The target is a Fermi velocity of 15.30 ×10⁵ m/s for In (I4/mmm), with a tolerance of 0.01 ×10⁵ m/s. We vary the biaxial strain in the (001) plane and compute each setting with AM05 in SIESTA. We restrict the calculations to the settings 0, +0.5, +1 and +1.5 %, since the setup admits no others.

We begin with a run at 0 %. It gives 15.34 ×10⁵ m/s. The value from the first run is too high. That run used an extreme setting, so the search moves to the one side left open and tries +1 %. The result is 15.21 ×10⁵ m/s. A straight line through the two latest runs points to about +0.31 %. The closest available setting, +0.5 %, returns 15.29 ×10⁵ m/s. The result meets the target of 15.30 ×10⁵ m/s within the tolerance, so the search stops here.